# Which of the crystals that contain titanium has the wanted mean nearest-neighbour distance

The target is a mean nearest-neighbour distance of 2.576 Å, within 0.030 Å, among 12 crystals that contain titanium. Each candidate's mean nearest-neighbour distance is calculated in turn with PET-OMAD-S in UPET. Each candidate's mean atomic mass is known beforehand and listed here.

| candidate | structure | mean atomic mass (u) |
|---|---|---|
| Sr2ZrTiO6 | P4/mmm | 41.0 |
| Ti3SiO8 | Pm | 25.0 |
| TiIn | P4/mmm | 81.3 |
| Ti5SeS3 | Cm | 46.1 |
| Ti3V3GaGe | R3 | 54.8 |
| ZrTiGe2 | P-6m2 | 71.1 |
| Ti4Fe3Re | Im-3m | 68.2 |
| TiNbSi2Ge2 | C2 | 57.0 |
| HfTiGe2O8 | Immm | 41.6 |
| TiGe3 | I4/mmm | 66.4 |
| BaSrTi2O6 | Amm2 | 41.7 |
| TiMo7 | P2/m | 89.9 |

Earlier results for crystals that contain titanium show that those with a higher mean atomic mass mostly have a larger mean nearest-neighbour distance. I used this to choose the candidates.

1. BaSrTi2O6 comes first. The calculation gives 2.072 Å.
2. Too low. I moved to a higher mean atomic mass with Ti4Fe3Re (68.2 u), which gives 2.571 Å.

So this crystal is the one that was wanted, and no further candidates need to be checked.